I want the biaxial strain in its plane at which CrSiTe3 (single layer) has an ionisation energy of 5.340 eV, to within 0.020 eV. To find it, I run PBE calculations in GPAW. Only the following settings can be computed: 0, +1, +2 and +3 %.

Starting at +2 %, I get 5.229 eV. This is too low, and one run does not tell me which way to go, so I try +3 %. It gives 5.330 eV. That is close enough to the target of 5.340 eV, and I stop.